### Search among crystals that contain nitrogen for a given band gap

Among 13 crystals that contain nitrogen, one with a band gap of 3.3 eV, within 0.1 eV, was sought by calculating candidates in sequence with VASP and PBE0. The crystal structures were relaxed beforehand with a different method, PBE. Below, each candidate is listed with its mean atomic mass, which is already known.

```
candidate    structure  mean atomic mass (u)
Al5GaN6             Cm                  24.1
ScAlN2          P4/mmm                  25.0
Ge2SiN4            R3m                  32.8
ScAlGaN3          P3m1                  30.6
ScGaBN3           P3m1                  27.9
ZnGeN2             R3m                  41.5
InN        zinc blende                  64.4
YScAl2N4          Pmm2                  30.5
ScInN2          P4/mmm                  46.9
ScN        zinc blende                  29.5
AlIn2N3          P-3m1                  49.8
Hf2SN2        P6_3/mmc                  83.4
YSc2Al2N5         C2/m                  30.3
```

The choice was guided by earlier results for crystals that contain nitrogen, in which a higher mean atomic mass mostly came with a smaller band gap.

1. A first calculation for Hf2SN2 gave 2.5 eV.
2. To bring the value up, I chose InN, whose mean atomic mass is lower at 64.4 u. Its result was 1.0 eV.
3. With InN, the value moved away from the target instead of toward it, so the mean atomic mass cannot be the only factor. With the result too low, a lower mean atomic mass was called for, and ScAlGaN3 (30.6 u) came next, giving 3.3 eV.

Its value matches the target of 3.3 eV within the tolerance, so this is the crystal I was looking for.